Which of 15 crystals of space group P4/mmm has a bulk modulus of 114.03 GPa, within 9.00 GPa? We calculate the bulk modulus for one candidate at a time with r2SCAN in VASP.

Earlier calculations give the mean nearest-neighbour distance for every candidate. These values are collected in the following table.

| candidate | mean nearest-neighbour distance (Å) |
|---|---|
| BaSrZr2O6 | 2.2530 |
| Cd2TeS | 2.8946 |
| ScAlN2 | 2.1562 |
| NaLaAsI | 3.0749 |
| Sc5InN6 | 2.2437 |
| ZrSiCN | 2.1722 |
| VIr | 2.6607 |
| Sr2Ti2O5 | 2.1278 |
| TiMoN2 | 2.1370 |
| HfAl | 2.9621 |
| TiGa | 2.7982 |
| KLaHf2O6 | 2.2023 |
| YScN2 | 2.3575 |
| HfTaSi2 | 2.6092 |
| Zr2BC | 2.3999 |

Earlier results for crystals of space group P4/mmm show that those with a larger mean nearest-neighbour distance mostly have a lower bulk modulus. This guides the choice of the next candidate.

Starting with BaSrZr2O6, we get 164.98 GPa. Since the value is above the target, the next choice is YScN2, whose mean nearest-neighbour distance is larger at 2.3575 Å. The result is 185.75 GPa. The rule of thumb fails for YScN2, whose result moved away from the target. Since the mean nearest-neighbour distance is not the only factor, we keep searching. Since the value is above the target, the next choice is HfTaSi2, whose mean nearest-neighbour distance is larger at 2.6092 Å. The result is 145.24 GPa. A straight line through the last two results puts the target at a mean nearest-neighbour distance of about 2.8031 Å. Of those left, TiGa comes nearest (2.7982 Å), and it gives 127.77 GPa. The last two results, joined by a straight line, point to a mean nearest-neighbour distance near 2.9468 Å. Running HfAl, whose mean nearest-neighbour distance of 2.9621 Å is the nearest among those left, gives 119.14 GPa. The result matches the target of 114.03 GPa, so this is the crystal sought. The search ends after five runs.